Finding the biaxial strain in the (10-10) plane that gives YZnPO (R-3m) a chosen mean nearest-neighbour distance

Sought: the biaxial strain in the (10-10) plane at which YZnPO (R-3m) has a mean nearest-neighbour distance of 2.287 Å, within 0.001 Å. Calculations with PBEsol in VASP 6.6.1. Only the settings -1.6, -0.8, 0, +0.8 and +1.6 % are available for runs.

Starting at +0.8 %, the result is 2.299 Å. 0 % comes next, because the value is too high and stretching a crystal usually moves its atoms apart. It yields 2.295 Å. A straight line through the last two runs reaches the target at about -1.60 %. The nearest available setting, -1.6 %, gives 2.280 Å. The last two runs, joined by a straight line, put the target near -0.85 %. At -0.8 %, the closest setting available: 2.287 Å. That matches 2.287 Å within tolerance, and the search stops here, after four runs.